**Searching crystals that contain aluminium for a chosen elastic constant C11**

Here the question is which of 15 crystals that contain aluminium reaches an elastic constant C11 of 323.7 GPa, within 10.0 GPa. The candidates are calculated with PET-OMat-S in UPET, one at a time.

We begin with what is already known. Earlier calculations provide the formation energy for every candidate, and these values are collected here.

| candidate | structure | formation energy (eV/atom) |
|---|---|---|
| Al7Pt | R-3m | -0.19 |
| Al5Ni2PtRu2 | P4/mmm | -0.72 |
| ZrAl2 | cubic Laves | -0.53 |
| Al2Fe6Si3Sn | P3m1 | -0.24 |
| ScAl2GaN4 | P4mm | -1.06 |
| Mg2AlCuTe4 | I-42m | -0.59 |
| Al4CuRh | I422 | -0.42 |
| Hf3Ti3Al2C4 | P-3m1 | -0.80 |
| HfNbAlN3 | P3m1 | -1.28 |
| AlInP2 | R3m | -0.40 |
| Al4Ni3Ru | P4/mmm | -0.68 |
| AlGa5N6 | R3 | -0.68 |
| Al2In2SbAs3 | R3m | -0.26 |
| Al2PdGe2 | P-3m1 | -0.14 |
| LiAlGe | I4_1md | -0.05 |

Among crystals that contain aluminium, earlier results show a general pattern: where the formation energy is higher, the elastic constant C11 is mostly lower. This helps guide the search.

We begin with Al4CuRh. Its elastic constant C11 comes out as 126.0 GPa. As the value falls short of the target, a crystal with a lower formation energy is chosen next. This is ScAl2GaN4, at -1.06 eV/atom, and the result is 449.7 GPa. A linear estimate from the two most recent results suggests a formation energy of roughly -0.81 eV/atom. The closest candidate left is Hf3Ti3Al2C4, at -0.80 eV/atom, which yields 317.2 GPa. That is close enough to 323.7 GPa, and the search ends with this crystal.